### Finding the strain along [110] under uniaxial stress that gives AlGa4Co5 (P4/mmm) a chosen density

The goal is a density of 8.402 g/cm³ for AlGa4Co5 (P4/mmm), with a tolerance of 0.004 g/cm³. We vary the strain along [110] under uniaxial stress and calculate each case with PET-OMat-S in UPET. The available settings are limited to -1.5, -0.75, 0, +0.75 and +1.5 %. Other settings cannot be computed.

A first calculation at +1.5 % gives 8.331 g/cm³. Here the result is too low. Since stretching a crystal usually lowers its density, we can tell where to look rather than guess. The next run uses 0 %, and it yields 8.382 g/cm³. Following the straight line through the last two runs leads to about -0.59 %. So the next run is at -0.75 %, which yields 8.402 g/cm³. This is within the tolerance of the target, so the search ends after three runs.